Using GPAW 26.7.0 with SCAN, minimum direct gap is calculated candidate by candidate to find which of 8 crystals that contain arsenic reaches 1.710 eV within 0.200 eV. Prior to these calculations, the geometries were relaxed using PBE.

For every candidate, mean atomic mass is known in advance:

| candidate | structure | mean atomic mass (u) |
|---|---|---|
| K4Na4SiGe3As8 | C2 | 54.69 |
| NaAsF6 | R-3 | 26.49 |
| Ga8As7P | Cm | 69.58 |
| Al2SbAs | P-4m2 | 62.66 |
| TaAsO4 | Cmmm | 53.31 |
| Al2AsP | R3m | 39.96 |
| RbAsF6 | R-3 | 34.30 |
| Ga4InAs5 | Imm2 | 76.83 |

Among crystals that contain arsenic, a higher mean atomic mass has mostly gone with a smaller minimum direct gap in earlier results. The choice of candidates follows this trend.

The first candidate, Al2AsP, gives a minimum direct gap of 2.605 eV. Next is K4Na4SiGe3As8, whose mean atomic mass of 54.69 u is higher. Its result is 0.992 eV. A straight line through the last two results puts the target at a mean atomic mass of about 48.13 u. Closest among those left is TaAsO4 (53.31 u), which gives 1.382 eV. Combining the completed calculations with the search criterion places the mean atomic mass of the sought crystal between 39.96 u and 53.31 u. None of the untested candidates lies within this window. Among the crystals computed so far, TaAsO4 came closest, with 1.382 eV.